Calculations with PW91 in VASP were performed for one candidate at a time, to identify which of 12 crystals that contain zirconium has a formation energy of −3.25 eV/atom within 0.10 eV/atom.

The candidates and their mean nearest-neighbour distances, as obtained in earlier calculations, are as follows.

```
candidate     structure  mean nearest-neighbour distance (Å)
ZrHfSnO6           P3m1                                2.200
ZrPtSi2          Pmc2_1                                2.571
ZrTiO4            P-4m2                                1.994
ZrTi3N4           Pm-3m                                2.180
Zr3CoRuWSi3          Pm                                2.553
ZrAlCu2         Heusler                                2.708
ZrTiPb2O6           R3m                                2.069
ZrRuSi2          Pmc2_1                                2.514
ZrTiPb2O6          Amm2                                2.038
ZrHfTiO6           P3m1                                2.126
ZrRh3        Cu3Au type                                2.799
ZrHfSiGeO8         Pmmm                                1.940
```

Within crystals that contain zirconium, earlier results link a larger mean nearest-neighbour distance to a higher formation energy in most cases. The candidates were chosen on this basis.

First, ZrHfSnO6 was calculated. The result is −2.86 eV/atom.

The result is too high. The next candidate, ZrHfTiO6, has a smaller mean nearest-neighbour distance (2.126 Å) and gives −3.29 eV/atom.

With this result within the tolerance, the search is complete. It required two runs.